### Target maximum zone-centre phonon frequency without LO shift: a search across crystals that contain bismuth

Among 10 crystals that contain bismuth, I searched for one whose maximum zone-centre phonon frequency without LO shift equals 182.0 cm⁻¹ to within 20.0 cm⁻¹, using MACE-MPA-0 calculations in MACE, one candidate at a time. From earlier calculations, I have the following values of bulk modulus for the candidates.

| candidate | structure | bulk modulus (GPa) |
|---|---|---|
| NaBi3 | Cu3Au type | 41.7 |
| Sr2SnBiP2 | P4mm | 35.6 |
| RbLaBi | I4/mmm | 18.7 |
| AlInBiAs | P3m1 | 39.6 |
| Li2ScBiS4 | C2/m | 43.0 |
| Pd4Bi3Sb | P-6m2 | 85.3 |
| Ba2NbBiO6 | P4/mmm | 105.7 |
| Cu2SnBi | P-6m2 | 64.7 |
| K2Ca2BiAs | P4mm | 23.2 |
| ScAu2BiO4 | P-3m1 | 98.9 |

Among crystals that contain bismuth, a higher bulk modulus has mostly gone with a higher maximum zone-centre phonon frequency without LO shift in earlier results, and I chose candidates accordingly.

1. The first candidate is RbLaBi, whose maximum zone-centre phonon frequency without LO shift comes out as 102.0 cm⁻¹.
2. To raise the result, I turned to Sr2SnBiP2, which has a higher bulk modulus of 35.6 GPa. Its result is 318.0 cm⁻¹.
3. A straight line through the last two results puts the target at a bulk modulus of about 25.0 GPa. Of the remaining candidates, K2Ca2BiAs comes nearest (23.2 GPa), and it gives 187.8 cm⁻¹.

That is within the tolerance of the target, and I stopped the search at this crystal.